Using PBEsol in VASP 6.6.1, we searched for the biaxial strain in the (010) plane that brings the minimum direct gap of Si5GeN8 (Pm) to 4.030 eV, with a tolerance of 0.010 eV. Our runs are restricted to -3, -2, -1 and 0 %, which means any answer must come from among these points.

At 0 %, the first calculation returned 4.148 eV. After the first run, made at an extreme of the range, came out too high, the direction of the search was fixed, and the following run at -2 % produced 4.031 eV. The target of 4.030 eV is therefore met at -2 %, where the value is 4.031 eV, and two runs were needed to get there.